Tuning MgZnO2 (C2/m) to a wanted minimum direct gap by varying the strain along [010] under uniaxial stress

At what strain along [010] under uniaxial stress does MgZnO2 (C2/m) reach a minimum direct gap of 4.481 eV, to within 0.009 eV? Calculations with PBE0 in the unnamed plane-wave code can settle this. Before these calculations, the structures had been relaxed with a different method, r2SCAN. The settings available are 0, +1, +2 and +3 %. No other values can be run.

The run at 0 % is the starting point, and it yields 4.596 eV.

Too high on the first try, and that try was already at one end of the range. So the remaining candidates all lie on one side, and the next run uses +2 %, giving 4.478 eV.

That meets the target within the tolerance, and the search ends here.

An interpolation between the runs puts exactly 4.481 eV near +1.95 %.